Target: a density of 3.687 g/cm³ ± 0.300 g/cm³, sought among 9 crystals of space group P6/mmm. Each candidate is a separate WC calculation in GPAW.

The candidates and their previously known mean atomic mass are listed here.

\begin{tabular}{lr}
\hline
candidate & mean atomic mass (u) \\
\hline
ScB2 & 22 \\
VB2 & 24 \\
CaCu5 & 60 \\
CaPt5 & 169 \\
LaGa2Pt3 & 144 \\
ZrCo6Ge6 & 68 \\
WB2 & 68 \\
NbB2 & 38 \\
TaB2 & 68 \\
\hline
\end{tabular}

For crystals of space group P6/mmm, earlier results link a higher mean atomic mass to a higher density in most cases, so candidates were chosen with this in mind.

1. Starting with CaPt5, the calculated density is 15.623 g/cm³.
2. Too high. Moving to a lower mean atomic mass, the search takes VB2, at 24 u, which returns 5.194 g/cm³.
3. To bring the value down, a candidate with a lower mean atomic mass is needed. ScB2, whose mean atomic mass is 22 u, gives 3.745 g/cm³.

This crystal is therefore the one sought, and the search ends here.